# A search for a given effective hole mass among crystals that contain antimony

The goal is an effective hole mass of 0.48 mₑ, within 0.02 mₑ. There are 12 crystals that contain antimony to choose from, and each is calculated with r2SCAN in VASP only when needed. The crystal structures were relaxed beforehand with rev-vdW-DF2, a different method from the one used for these values. Known from earlier calculations, the minimum direct gap of each candidate is given in the following table.

| candidate | structure | minimum direct gap (eV) |
|---|---|---|
| ScGe2SbTe5 | P3m1 | 0.4 |
| GeBi2Sb2Te7 | P3m1 | 0.4 |
| ScGeSb3Te7 | P3m1 | 0.4 |
| GeBi3SbTe7 | P3m1 | 0.5 |
| GeBi2Sb2Te7 | P-3m1 | 0.4 |
| ScGe2SbSe5 | P3m1 | 0.8 |
| SnBiSbTe4 | R3m | 0.4 |
| GeSb2Te3S | R3m | 0.4 |
| GeBi2Sb2S7 | P3m1 | 0.7 |
| YGeSb3Te7 | P3m1 | 0.5 |
| GeBi3SbSe7 | P3m1 | 0.4 |
| HgSbI2N | Amm2 | 1.7 |

Among crystals that contain antimony, earlier results show that a larger minimum direct gap mostly goes with a larger effective hole mass. We use this to choose the next candidate. First, YGeSb3Te7 is calculated, giving 0.10 mₑ. Too low. A larger minimum direct gap is needed, so ScGe2SbSe5 (0.8 eV) is next, giving 0.47 mₑ. That is within the tolerance, so this crystal is the answer, found after two runs.